**Screening of crystals that contain chromium for a given elastic constant C11**

The goal is a crystal with an elastic constant C11 of 334 GPa, within 9 GPa. The candidates are 14 crystals that contain chromium. We compute them one after another with SevenNet-0 in SevenNet. The table gives the mean nearest-neighbour distance of the candidates, taken from earlier calculations.

| candidate | structure | mean nearest-neighbour distance (Å) |
|---|---|---|
| Sr2TiCrO6 | P4/mmm | 2.11 |
| VCr2Sn | Heusler | 2.64 |
| CrFeCoGe | F-43m | 2.47 |
| ZrTiCrN3 | I4mm | 2.09 |
| Ti4Cr2CN | P-3m1 | 2.24 |
| Ti2Cr2SiC3 | P3m1 | 2.11 |
| CrB2 | P6/mmm | 1.90 |
| V2CrWN4 | P-3m1 | 2.08 |
| CrMoB2 | I4_1md | 2.03 |
| Hf2Nb2CrN5 | R3m | 2.18 |
| TiTa3Cr2C6 | P3 | 2.04 |
| Ti4CrFe2Cu | R3m | 2.54 |
| TiVCr2C2 | P4mm | 1.95 |
| TiNbCrN3 | P3m1 | 2.12 |

In earlier results for crystals that contain chromium, a larger mean nearest-neighbour distance usually accompanies a lower elastic constant C11. Candidates are chosen with this in mind.

1. We start with CrFeCoGe, which gives 225 GPa.
2. The result is too low. We therefore pick a crystal with a smaller mean nearest-neighbour distance: Ti4Cr2CN, at 2.24 Å. It gives 262 GPa.
3. The result undershoots. A smaller mean nearest-neighbour distance should help, so we take ZrTiCrN3 (2.09 Å). It returns 431 GPa.
4. A linear estimate from the last two results suggests a mean nearest-neighbour distance near 2.18 Å. The closest remaining candidate is Hf2Nb2CrN5, with 2.18 Å. Its result is 329 GPa.

This crystal is therefore the one sought, and the search ends.